Calculations with PBE+D3(BJ) in VASP were used to find the strain along [11-20] under uniaxial stress at which ZrTiS4 (P3m1) attains a uniaxial stress of 1.6 GPa, within 0.2 GPa. Calculations can be performed only at the following settings: -1.5, -0.75, +0.75 and +1.5 %.

Initially, a value of -1.0 GPa was obtained at -0.75 %.

The result up to this point was too low. This, together with the fact that more stretching needs more tensile stress, led to +0.75 % being calculated next, and 1.0 GPa was obtained.

A straight line through the last two runs reaches the target at about +1.20 %. The nearest available setting, +1.5 %, gave 1.9 GPa.

No setting was found to meet the target. Results for +0.75 % and +1.5 %, which are adjacent among the available settings, enclose 1.6 GPa, yet both lie outside the tolerance. Linear interpolation places the target near +1.25 %. The closest result, 1.9 GPa, was obtained for +1.5 %.

The runs described above are listed in the following table in the order in which they were performed.

| strain (%) | uniaxial stress (GPa) |
|---|---|
| -0.75 | -1.0 |
| 0.75 | 1.0 |
| 1.5 | 1.9 |